# Search among crystals of space group P-3m1 that contain carbon for a given linear thermal expansion coefficient at 300 K

One candidate at a time, PET-OMAD-S calculations in UPET are used to find which of 11 crystals of space group P-3m1 that contain carbon reaches a linear thermal expansion coefficient at 300 K of 23.31 ×10⁻⁶/K, to within 0.70 ×10⁻⁶/K.

From earlier calculations, the formation energy is available for every candidate. These values are tabulated below.

| candidate | formation energy (eV/atom) |
|---|---|
| Hf2TaC2N | -1.29 |
| Ti2TaC2N | -1.25 |
| TaMoC2 | -0.20 |
| K2PtC2 | -0.03 |
| Hf2TiC2N | -1.34 |
| HfMoC2 | -0.17 |
| Hf2TiC3 | -0.95 |
| TaNbC2 | -0.35 |
| Cs2PtC2 | -0.05 |
| Hf2TaC3 | -0.95 |
| ZrHf2C3 | -0.98 |

Previous results show that, for crystals of space group P-3m1 that contain carbon, the formation energies and linear thermal expansion coefficients at 300 K mostly rise together: a higher formation energy goes with a larger linear thermal expansion coefficient at 300 K. The choice was made accordingly.

The first candidate is Hf2TaC2N. Its linear thermal expansion coefficient at 300 K comes out as 5.55 ×10⁻⁶/K.

To raise the value, K2PtC2 is calculated (formation energy -0.03 eV/atom, higher): 23.29 ×10⁻⁶/K.

This crystal is the one sought, and the search ends here.